Screening of crystals of two elements by Young's modulus

This search looked among 14 crystals of two elements for one with a Young's modulus of 132 GPa, within 10 GPa, calculating one candidate after another with r2SCAN+SOC in the unnamed plane-wave code.

The table below lists the volume per atom of each candidate, taken from earlier calculations.

| candidate | structure | volume per atom (Å³) |
|---|---|---|
| InAs | rock salt | 22.921 |
| SnS | rock salt | 24.444 |
| TiPd3 | Cu3Au type | 14.751 |
| Al2Mo | P6/mmm | 14.961 |
| Li7Sn2 | Cmmm | 17.698 |
| ZrZn2 | cubic Laves | 16.490 |
| MoO3 | ReO3 type | 13.604 |
| HfZn2 | cubic Laves | 16.067 |
| InSb | rock salt | 28.272 |
| WO3 | ReO3 type | 13.663 |
| HfW2 | cubic Laves | 18.175 |
| Si4Sn | C2/m | 22.656 |
| CuAg | Pmmn | 14.557 |
| SnSe | rock salt | 27.176 |

The candidates were ordered using earlier results for crystals of two elements: in those, a larger volume per atom mostly meant a lower Young's modulus.

First, WO3 was calculated: 351 GPa. Being too high, the result pointed to a larger volume per atom. SnS (24.444 Å³) was calculated next and gave 84 GPa. By a straight line through the last two points, the target lay at a volume per atom of about 22.506 Å³. Among the remaining candidates Si4Sn was nearest (22.656 Å³) and gave 136 GPa. The crystal sought had been found, after three runs.